The question was at which strain along [001] under uniaxial stress the volume per atom of H4CSN2 (Pnma) reached 10.803 Å³, within 0.004 Å³. It was answered with HSE06+D3 calculations in VASP 6.6.1. Runs were available for -1.2, 0, +1.2 and +2.4 %, and only for these.

A first run was made at 0 %. It gave 10.815 Å³. −1.2 % was run next and gave 10.804 Å³. It lay on the side indicated by physics, since stretching a crystal usually gives it more volume and the value so far had been too high. The result lay within the tolerance of the target, so no further runs were made.